### Adjusting pressure to reach a set density for V3GeN (Cmcm)

This report covers a search for the pressure that gives V3GeN (Cmcm) a density of 6.98 g/cm³ within 0.01 g/cm³, based on PBEsol calculations in the unnamed plane-wave code. The search is confined to 0, 2.5, 5, 7.5 and 10 GPa, since runs are possible at these settings only.

The first run, at 0 GPa, gives 6.90 g/cm³. Status: the value is too low. It is known that pressure raises the density. Setting 2.5 GPa lies on the side this indicates, and its result is 6.98 g/cm³. This is within tolerance of the target, and the search ends.